Calculations with PET-OMAD-S in UPET 0.3.1 are made for one candidate after another, to find which of 11 crystals of two elements has an elastic constant C44 of 30.65 GPa within 3.00 GPa.

Earlier calculations give the volume per atom of each candidate, listed below.

```
candidate     structure  volume per atom (Å³)
ZnS              P6_3mc                19.226
BaCl2             P-62m                28.226
SrPb2         CdI2 type                33.796
Ge3C5             P-43m                10.117
CaTe          rock salt                31.131
SiSn2          I4_1/amd                22.904
K2Se       antifluorite                36.759
TiZn3        Cu3Au type                14.309
Cu3Au        Cu3Au type                12.777
RbN3             P4/mmm                19.206
Li3N           P6_3/mmc                 8.421
```

Previous calculations on crystals of two elements show a tendency for the elastic constant C44 to be lower when the volume per atom is larger, and this informs the selection.

First, CaTe is calculated, giving 18.88 GPa.

This is too low, so a crystal with a smaller volume per atom is taken next: BaCl2, whose volume per atom is 28.226 Å³. It gives 16.76 GPa.

The result for BaCl2 moved away from the target, contrary to the rule of thumb. The volume per atom therefore does not decide the matter alone. The search continues. Since the result is too low, SiSn2 is chosen next for its smaller volume per atom of 22.904 Å³. The result is 15.30 GPa.

With SiSn2, the value moved the wrong way, despite the guide. The volume per atom does not account for everything, and further candidates are calculated. As the value is below the target, ZnS is tried next, having a smaller volume per atom (19.226 Å³). It yields 29.60 GPa.

With the target at 30.65 GPa, this result is close enough, and the search concludes with this crystal.